To find the share of As replaced by P that brings the volume per atom of CaAgAs (P-62m) to 19.628 Å³, within a tolerance of 0.070 Å³, a sequence of PBEsol calculations was run with VASP. It should be kept in mind that the available settings are limited to 0, 33.3, 66.7 and 100 %.

At 100 %, the initial calculation yields 19.152 Å³. A value that is too low at the very end of the range leaves only the settings on one side to be tried, and the search accordingly moved to 33.3 %, where the result was 20.140 Å³. A linear estimate based on the two latest runs gives roughly 68 %, and the calculation at the closest available setting, 66.7 %, returns 19.637 Å³. This value is within the tolerance of the target, so no further runs were needed, and the search was complete after three runs.

For reference, the table below lists every run discussed so far, arranged in the sequence in which it was performed.

\begin{tabular}{lr}
\hline
share replaced (\%) & volume per atom (Å³) \\
\hline
100 & 19.152 \\
33.3 & 20.140 \\
66.7 & 19.637 \\
\hline
\end{tabular}